Tuning the effective hole mass of ZnBe5Cd3Hg3S12 (P31m) through the biaxial strain in the (0001) plane

The aim of this part of the work was to locate the biaxial strain in the (0001) plane for which the effective hole mass of ZnBe5Cd3Hg3S12 (P31m) equals 0.29 mₑ within a tolerance of 0.01 mₑ. The calculations were carried out with PBE in VASP. Since runs are possible only at -4.5, -3, -1.5 and 0 %, the answer is restricted to these values.

Starting at 0 %, we obtain 0.41 mₑ. With the first run at the edge of the range giving too high a value, the search could continue in one direction only, and the run at -1.5 % then gave 0.39 mₑ.

Although the change went the right way, it was too small, and the next calculation was therefore made further on, at -3 %. It yields 0.35 mₑ. Drawing a straight line through the last two points suggests that the target is reached at roughly -5.2 %. At the nearest available setting, -4.5 %, the calculation yields 0.29 mₑ. This is close enough to the target of 0.29 mₑ to fall within the tolerance, which ended the search.